Problem: among 10 crystals of space group R-3m, find one with an effective hole mass within 0.04 mₑ of 0.19 mₑ. Method: PBEsol, in Quantum ESPRESSO, calculating one candidate after another. The table below lists the minimum direct gap for each candidate, taken from earlier calculations.

| candidate | minimum direct gap (eV) |
|---|---|
| GaCuS2 | 1.35 |
| KScTe2 | 1.23 |
| Ba2ZnB2O6 | 3.69 |
| CaPb3Se2S2 | 0.61 |
| Zn2AlGa3O8 | 2.96 |
| NaScO2 | 4.72 |
| CaPbS2 | 1.61 |
| KLaS2 | 2.75 |
| RbKSn2O3 | 1.01 |
| Mg6As3P | 0.73 |

Among crystals of space group R-3m, a larger minimum direct gap mostly goes with a larger effective hole mass, according to earlier results. This helps us choose the next candidate.

The first candidate is KLaS2, and its effective hole mass comes out as 0.75 mₑ. The result is above the target. The next candidate should have a smaller minimum direct gap, so we take GaCuS2 (1.35 eV) and obtain 0.60 mₑ. Too high. We therefore choose CaPb3Se2S2, whose minimum direct gap is smaller (0.61 eV), and find 0.17 mₑ. The result fits the target of 0.19 mₑ, so this is the crystal we wanted. In all, the search took three runs.